We calculate the defect formation energy of 12 hafnium vacancies one after the other with SevenNet-l3i5 in SevenNet, until a value lies within 0.500 eV of 4.046 eV. For each candidate, the maximum shift of a host atom is known from earlier calculations:

```
candidate   crystal structure                                                                  defect  max. shift of a host atom (Å)
Hf3GeO8                 P-43m                                            Hf vacancy, cell of 23 atoms                            0.2
ZrHfN2                  P-6m2  Hf vacancy, −1.2% biaxial strain in the (0001) plane, cell of 35 atoms                            0.1
Hf3TiO8                 I-42m                              Hf vacancy (8-fold site), cell of 23 atoms                            0.5
Hf3NbO8                  Pmm2                              Hf vacancy (site 1 of 2), cell of 23 atoms                            0.6
Hf4WC5                   R-3m                              Hf vacancy (site 1 of 2), cell of 29 atoms                            0.1
Hf3Ti3N4O6                 Cm                              Hf vacancy (site 1 of 3), cell of 47 atoms                            0.3
HfSiO4                   Cmmm                                            Hf vacancy, cell of 23 atoms                            0.4
Hf4TiN5                I4/mmm                              Hf vacancy (site 2 of 2), cell of 49 atoms                            0.1
HfNbS4                      –                                     Hf vacancy, sheet, cell of 35 atoms                            0.2
Hf4C3N                  Pm-3m                      Hf vacancy (next to 4 C and 2 N), cell of 31 atoms                            0.1
HfTiSi4                  F222                                            Hf vacancy, cell of 35 atoms                            0.3
HfTiO4                     Pc                                            Hf vacancy, cell of 23 atoms                            0.6
```

Within hafnium vacancies, earlier results link a larger maximum shift of a host atom to a higher defect formation energy in most cases. Candidates are chosen with this in mind.

Candidate 1, the Hf vacancy in HfSiO4, yields 12.686 eV. To bring the value down, the Hf vacancy in ZrHfN2 is chosen for its smaller maximum shift of a host atom of 0.1 Å. It yields 3.721 eV. The search therefore ends: this is the crystal sought.